At which strain along [100] under uniaxial stress does the uniaxial stress of IrCS4 (P2_1/c) reach 2.0 GPa, within 0.2 GPa? I answer this with PBEsol calculations in Quantum ESPRESSO. Runs are available at -1.5, -0.75, +0.75 and +1.5 % and at no other settings.

Run one, at −1.5 %: −2.0 GPa. The value so far is too low. Since more stretching needs more tensile stress, I moved to −0.75 %, which gives −1.0 GPa. A straight line through the last two runs reaches the target at about +1.50 %. The nearest available setting is +1.5 %, which gives 1.9 GPa. This result lies within the tolerance of the target, and I stop after three runs.